Finding the biaxial strain in the (001) plane that sets the density of Zn2SnO4 (Pbam)

The target is a density of 6.466 g/cm³ for Zn2SnO4 (Pbam), with a tolerance of 0.006 g/cm³. The biaxial strain in the (001) plane is varied, and each setting is calculated with PET-OMAD-S in UPET. Only the values -0.5, 0, +0.5 and +1 % can be sampled in the calculations.

A first run at 0 % yields 6.430 g/cm³. The value is too low at this point. We moved to −0.5 %, since stretching a crystal usually lowers its density. The new value is 6.468 g/cm³. This is within the tolerance of the target. The search ends here.